The density of crystals that contain selenium: a search for a given value

To identify which of 11 crystals that contain selenium reaches a density of 4.41 g/cm³ within 0.10 g/cm³, the density is calculated candidate by candidate with BLYP as implemented in SIESTA. The following table gives the mean atomic mass of every candidate, which is known in advance.

| candidate | mean atomic mass (u) |
|---|---|
| Zr4SeS7 (R3m) | 56 |
| ZnSeO4 (Pnma) | 35 |
| CdSe (zinc blende) | 96 |
| ZnPbSeS (R3m) | 96 |
| Mg2SeS (P3m1) | 40 |
| Cd4TeSe3 (P-43m) | 102 |
| Mg2Cd3Se5 (I-4m2) | 78 |
| Hf4SeS7 (R3m) | 85 |
| Cd2TeSe (P-4m2) | 108 |
| Na2SeO (P-6m2) | 35 |
| Cd4Te3Se (P-43m) | 114 |

Among crystals that contain selenium, a higher mean atomic mass has been found in earlier results to go mostly with a higher density, and the selection was guided accordingly.

The first crystal examined is Na2SeO, and its density is 2.84 g/cm³. The value is too low, and Mg2Cd3Se5, having a higher mean atomic mass of 78 u, is therefore examined. It gives 4.37 g/cm³. The target of 4.41 g/cm³ is reached within the tolerance, and the search was completed after two runs with this crystal.